Volume per atom of AlGa3SbAs3 (Cm) as a function of strain along [001] under uniaxial stress

This section searches for the strain along [001] under uniaxial stress that gives AlGa3SbAs3 (Cm) a volume per atom of 24.479 Å³, with a tolerance of 0.020 Å³. All runs use r2SCAN, as implemented in VASP 6.6.1. Calculations are available only at -1.6, -0.8, 0, +0.8 and +1.6 %.

A first calculation at 0 % gives 24.264 Å³. It is known that stretching a crystal usually gives it more volume. With the value so far too low, the search moves to +1.6 %, which yields 24.481 Å³. The result lies within the tolerance, so the search stops here. Exactly 24.479 Å³ would require about +1.585 %, as interpolation between the runs shows.